For 11 crystals that contain silver, the aim was to find one with an effective electron mass of 0.59 mₑ, within 0.02 mₑ. The effective electron mass was obtained one candidate at a time, with MS2 in GPAW 26.7.0. Listed below is the minimum direct gap of each candidate, taken from earlier calculations.

| candidate | minimum direct gap (eV) |
|---|---|
| CuAgCl2 (P-4m2) | 0.39 |
| LuAgO2 (R-3m) | 2.95 |
| AlGaAg2Se4 (I-4) | 1.12 |
| CuAgCl2 (R3m) | 0.40 |
| InAgO2 (R-3m) | 1.25 |
| Ag2SiF6 (Fm-3m) | 2.76 |
| AlGaAg2S4 (I-4) | 1.80 |
| AlGaAg2Te4 (I-4) | 1.04 |
| Ag3BrCl2 (P-6m2) | 1.00 |
| LaAgO2 (R-3m) | 3.03 |
| ScAgO2 (R-3m) | 2.80 |

For crystals that contain silver, a larger minimum direct gap has been found in earlier results to go mostly with a larger effective electron mass. The choice was guided by this.

The search was started with AlGaAg2Se4, which gave 0.13 mₑ. Too low a result was obtained, and the next candidate, LaAgO2, was picked for its larger minimum direct gap of 3.03 eV. Its result is 0.64 mₑ. A linear estimate from the last two results places the target at a minimum direct gap of about 2.84 eV. The nearest remaining candidate is ScAgO2, at 2.80 eV, which gave 0.59 mₑ. The target of 0.59 mₑ is met within the tolerance, so this crystal is the one that was sought.